The target is a lattice parameter a of 7.89 Å for Cs2SrV4O12 (P4/mmm), with a tolerance of 0.01 Å. The pressure is varied between runs, each calculated with PBE in SIESTA. At settings other than 0, 1.5, 3 and 6 GPa, no runs could be done.

The first run, at 1.5 GPa, gives 7.95 Å.

It is known that pressure usually shortens the lattice parameters. With the current value too high, the search therefore moves to 3 GPa, where the result is 7.89 Å. This result is close enough to the target of 7.89 Å, so the search stops here, after two runs in total.